Our task concerns ZnSe (wurtzite). We look for the share of Se replaced by S at which its mean nearest-neighbour distance is 2.45 Å, within 0.01 Å. The calculations use Stillinger-Weber and run in LAMMPS. Keep in mind that only a few settings are available. They are 0, 25, 50, 75 and 100 %.

Our starting point is 25 %. There the calculation gives 2.41 Å.

The result is below the target. We do not yet know the direction to move. We try 0 % and get 2.45 Å. This is within the tolerance. So the search stops here.